Objective: one of 10 crystals of space group F-43m with a formation energy of -2.74 eV/atom, to within 0.10 eV/atom. Method: PBEsol in GPAW, one candidate per run.

From earlier calculations, the candidates have the following mean nearest-neighbour distances:

| candidate | mean nearest-neighbour distance (Å) |
|---|---|
| InAu4As | 2.9009 |
| NiCuPdSn | 2.6404 |
| Ta4GaSe8 | 2.4928 |
| HfSiO4 | 1.6851 |
| BaSrTiSnO6 | 2.1466 |
| SrCaScReO6 | 2.1123 |
| Li2AuBi | 2.9036 |
| TaNbW2 | 2.7752 |
| MnFeCoGe | 2.4446 |
| SrNbCrPbO6 | 2.1225 |

Candidates are ordered using a trend found earlier for crystals of space group F-43m, in which a larger mean nearest-neighbour distance mostly goes with a higher formation energy. The search starts with HfSiO4: -2.98 eV/atom. The value falls short of the target. SrCaScReO6, whose mean nearest-neighbour distance is larger at 2.1123 Å, is calculated next. It gives -2.71 eV/atom. This crystal is therefore identified as the one sought, and no further candidates are examined.